# Search for a specified degree of spin polarisation near the Fermi level among crystals that contain manganese

Calculations with LDA in Quantum ESPRESSO 7.5 are used to search 16 crystals that contain manganese for a degree of spin polarisation near the Fermi level of 32.29 %, within 3.00 %. One candidate is calculated at a time. Structural relaxation was carried out in advance with PBEsol, not with the method used for the values reported here. The mean atomic mass of each candidate is already known and is listed below.

\begin{tabular}{lr}
\hline
candidate & mean atomic mass (u) \\
\hline
MnPd2Ge (Heusler) & 85.1 \\
MnCoB2 (Pmn2\_1) & 33.9 \\
MnNi2Pt (R-3m) & 91.9 \\
Mn3Fe3Ni2 (P4mm) & 56.2 \\
Mn2Co3Pt3 (Pmm2) & 109.0 \\
Mn4Co2SiGe (P-4m2) & 54.8 \\
Mn2Ni4PdPt (Pmmm) & 80.8 \\
MnFeNi2 (Pmmm) & 57.0 \\
Mn2CoGe (F-43m) & 60.4 \\
MnNi2Pt3Ru2 (Cmmm) & 120.0 \\
Mn4Se3S (P-43m) & 61.1 \\
MnFePt6 (P4/mmm) & 160.2 \\
Mn6GeSnC2 (P4/mmm) & 54.5 \\
MnCo (CsCl type) & 56.9 \\
MnFeNi6 (P4/mmm) & 57.9 \\
MnPt2Sb (Heusler) & 141.7 \\
\hline
\end{tabular}

Among crystals that contain manganese, a higher mean atomic mass has in earlier results mostly gone with a lower degree of spin polarisation near the Fermi level. The choice of candidates is guided accordingly.

The initial candidate is MnPt2Sb, which gives 14.19 %. To raise the result, the next crystal has a lower mean atomic mass: MnNi2Pt3Ru2, at 120.0 u. Its calculation gives 0.24 %. Against the expected tendency, MnNi2Pt3Ru2 gives a result further from the target. The mean atomic mass evidently does not determine the outcome on its own, and the search proceeds. With the result too low, a candidate with a lower mean atomic mass is selected, namely Mn2Ni4PdPt at 80.8 u. It yields 14.06 %. Since the result falls short of the target, the next candidate should have a lower mean atomic mass. This is Mn2CoGe (60.4 u), which gives 92.68 %. With the result too high, a candidate with a higher mean atomic mass is selected, namely Mn4Se3S at 61.1 u. It yields 33.07 %. This crystal matches the target of 32.29 % within the tolerance. The search ends after five runs.